**Finding a suitable longitudinal speed of sound among crystals that contain gold**

The task is to find which of 10 crystals that contain gold has a longitudinal speed of sound of 3.365 km/s, within 0.030 km/s. We shall calculate the longitudinal speed of sound with PET-OMAD-S in UPET, taking one candidate after another.

We can make use of the mean atomic mass, which is known for every candidate and given in this table.

| candidate | structure | mean atomic mass (u) |
|---|---|---|
| BeAu | CsCl type | 103.0 |
| SrAuSb | P6_3/mmc | 135.5 |
| MgScAu2 | Heusler | 115.8 |
| Sc3Au2Pt | P-3m1 | 120.6 |
| CuAu3Sn2Sb2 | P2/m | 141.9 |
| GaAuO2 | P6_3/mmc | 74.7 |
| Y2AgAu | Heusler | 120.7 |
| Cu5AuSn4Bi2 | Cm | 117.3 |
| Mg2AlGaAu4 | P-3m1 | 116.6 |
| LiAlAu2 | Heusler | 107.0 |

For crystals that contain gold, earlier results suggest that the longitudinal speed of sound is mostly lower where the mean atomic mass is higher. This is our guide in choosing the next candidate.

The first candidate is MgScAu2. Its longitudinal speed of sound comes out as 3.772 km/s.

That is too high, so we pick a crystal with a higher mean atomic mass: SrAuSb, whose mean atomic mass is 135.5 u. It gives 3.379 km/s.

That falls within the tolerance, so the search among the crystals is complete.